Among 9 crystals that contain iodine, one with a density of states near the Fermi level of 0.465 states/eV per atom (tolerance 0.020 states/eV per atom) is sought. Each candidate is calculated separately, LDA (VWN) in FLEUR. The crystal structures had been relaxed with PBE+D3(BJ) before these calculations.

The table lists the mean atomic mass, known beforehand, for each candidate.

| candidate | mean atomic mass (u) |
|---|---|
| MoPI (P6_3mc) | 84.6 |
| La2PI2 (P-3m1) | 112.5 |
| TaSbAs2I2 (P-6m2) | 117.7 |
| La2TeI2 (R-3m) | 131.8 |
| Ce2TeI2 (R-3m) | 132.3 |
| TaBi2SbI2 (P-6m2) | 162.4 |
| TaSbP2I2 (P-6m2) | 103.1 |
| Al2GePbI2 (P3m1) | 97.9 |
| AlAuPI (R3m) | 95.5 |

For crystals that contain iodine, earlier results link mean atomic mass and density of states near the Fermi level: where the mean atomic mass is higher, the density of states near the Fermi level is mostly higher as well. This sets the order of the search.

First candidate: Ce2TeI2, density of states near the Fermi level 3.385 states/eV per atom. Above target. Next is MoPI, with a lower mean atomic mass of 84.6 u: 0.254 states/eV per atom. A linear estimate puts the target at a mean atomic mass of about 87.8 u. AlAuPI comes nearest with 95.5 u and yields 0.366 states/eV per atom. A straight line through the last two results puts the target at a mean atomic mass of about 105.1 u. Nearest remaining: TaSbP2I2 (103.1 u), which gives 0.455 states/eV per atom. This crystal meets the target within the tolerance. The search stops here.